## A search over the biaxial strain in the (001) plane for the minimum direct gap of Si3Ge3N8 (Pm)

Using PBEsol+D3(BJ) as run in SIESTA, calculations are performed for Si3Ge3N8 (Pm) at several values of the biaxial strain in the (001) plane until its minimum direct gap lies within 0.02 eV of 2.93 eV. Before these calculations, the structures were relaxed with a different method, PBE. It should be kept in mind that the runs are restricted to the settings -2.4, -1.2, 0, +1.2 and +2.4 %.

The first calculation, at -2.4 %, gives 3.31 eV. With the first run at an extreme setting and its value too high, all remaining choices lay on one side. Of these, -1.2 % was taken next. Its result was 3.27 eV. The change was in the right direction, though too small, and the setting is therefore taken further, to 0 %. The result is 3.18 eV. A linear estimate from the last two points puts the target at roughly +3.3 %. The next run is therefore made at +2.4 %, the nearest available setting, and gives 2.92 eV. This is close enough to the target to end the search, which took four runs in total.